Finding the share of In replaced by Si that gives Al3In2Sb5 (R3m) the wanted lattice parameter c

Here the target is a lattice parameter c of 55.12 Å for Al3In2Sb5 (R3m), within 0.03 Å, and the quantity we vary is the share of In replaced by Si. Calculations are done with MACE-MPA-0 in MACE 0.3.16. Keep in mind that calculations are available only at 0, 7.14, 12.5 and 25 %, so the answer has to be one of these settings.

A first run at 7.14 % gives 54.96 Å.
This is too low, and one run does not tell us which way to go. A second run at 0 % gives 55.10 Å.
The target is met within the tolerance, and the search is complete.